Calculations with PBEsol in VASP 6.6.1 were run one candidate at a time to find which of 13 crystals of space group Fmm2 gives a maximum zone-centre phonon frequency without LO shift of 1152 cm⁻¹ within 40 cm⁻¹. The mean nearest-neighbour distance of each candidate was already known from earlier calculations and is listed below.

| candidate | mean nearest-neighbour distance (Å) |
|---|---|
| Sn2Se3S | 2.5609 |
| NbWMoSi6 | 2.6143 |
| Si3Ge | 2.3611 |
| ZrSi3O8 | 1.6446 |
| Ru | 2.5776 |
| Ga2Ag2TeSe3 | 2.5055 |
| Si3SnO8 | 1.6359 |
| Si3C | 1.9206 |
| Si3Sn | 2.4147 |
| Mg2Cd2Te3Se | 2.6786 |
| Sc2Ag2TeSe3 | 2.5983 |
| In2AuSn2 | 3.0970 |
| Si3Pb | 2.4257 |

Earlier results for crystals of space group Fmm2 showed that those with a larger mean nearest-neighbour distance mostly had a lower maximum zone-centre phonon frequency without LO shift. This trend was used to choose the next candidate.

A first calculation for Si3Ge returned 500 cm⁻¹. Too low. The next candidate, Si3SnO8, had a smaller mean nearest-neighbour distance (1.6359 Å) and gave 1190 cm⁻¹. This crystal matched the requirement, and the search ended after two runs.